# Formation energy of Sb4Te3Se3 (P2/m) as a function of share of Te replaced by S

Target for Sb4Te3Se3 (P2/m): formation energy of -0.238 eV/atom, tolerance 0.005 eV/atom. The setting varied is share of Te replaced by S. Calculations use LDA in CP2K. Only 0, 33.3, 66.7 and 100 % are open for calculation.

At 0 % the result is -0.167 eV/atom. Too high on the first run, which already used an extreme setting. The search can only continue on the opposite side. 66.7 % gives -0.239 eV/atom. That meets the target of -0.238 eV/atom within tolerance. Search closed after two runs.